For BiSb3Se6 (R3m), the aim was to find the share of Se replaced by S at which the band gap reaches 1.06 eV, to within 0.02 eV. The calculations were made with PBEsol0 in VASP. For the structures themselves, I relied on an earlier relaxation with rev-vdW-DF2. Please keep in mind that the runs are restricted to 16.7, 66.7, 91.7 and 100 %.

The starting point was 100 %, where the result was 1.35 eV. With the extreme setting of the first run giving too high a result, every remaining candidate lay on a single side of it. Of these, 66.7 % was tried next, and the calculation returned 1.13 eV.

This was a step in the right direction but not a sufficient one, so I went on to 16.7 %. It gave 1.01 eV. Neither 16.7 % nor 66.7 % gives a result within the tolerance, although these two settings are neighbours and their results lie on either side of 1.06 eV. Of the two, 16.7 % comes closest with 1.01 eV. Interpolating linearly between them would put 1.06 eV at about 37.5 %.